**Selection of a crystal from crystals that contain chlorine by its volume per atom**

The question is which of 16 crystals that contain chlorine has a volume per atom of 27.044 Å³, within 1.000 Å³. The volume per atom is calculated for one candidate at a time with PBEsol in Quantum ESPRESSO 7.5. Already known for each candidate is the mean atomic mass, as listed here:

```
candidate    structure  mean atomic mass (u)
Cs3RbI3Cl         R-3m                   113
RbLiBrCl           R3m                    52
MgCl2         P6_3/mmc                    32
Cs2PbCl6         Fm-3m                    76
CsCl          P6_3/mmc                    84
Rb2TiBr2Cl4       Imm2                    58
RbClO3          P2_1/m                    34
Ba2ClF3          Pn-3m                    61
Na2AlH4ClO4     P4/nmm                    15
Rb3Ca2Cl7       I4/mmm                    49
Ba2SrCl6         P-62m                    64
Cs2PtCl4        P4/mmm                    86
Li6MgCl8         Fm-3m                    23
CsZnCl3           R-3m                    61
Cs4IClF2          P4/m                    91
Cs3LiIBrCl2     P4/mmm                    85
```

The choice was guided by a trend seen in earlier results for crystals that contain chlorine: a higher mean atomic mass mostly comes with a larger volume per atom.

Starting with Cs2PbCl6, a value of 31.418 Å³ is found. To bring the result down, Ba2SrCl6 was tried, having a lower mean atomic mass of 64 u. It gives 26.781 Å³. The search therefore stops here, since this is the crystal that was sought.